Calculations with PET-OMat-S in UPET 0.3.1 are used to determine the biaxial strain in the (10-10) plane at which the volume per atom of FePd (R-3m) equals 13.617 Å³, within 0.020 Å³. Calculations can be carried out at the following settings only: -3, -2, -1 and 0 %.

First, the calculation is carried out at 0 %. The result is 13.883 Å³. The next setting is fixed by the observation that stretching a crystal usually gives it more volume. As the present value is too high, the run is made at -2 %. It gives 13.606 Å³.

This value is accepted, as it lies within the tolerance of the target. If the results are interpolated, exactly 13.617 Å³ is expected at about -1.92 %.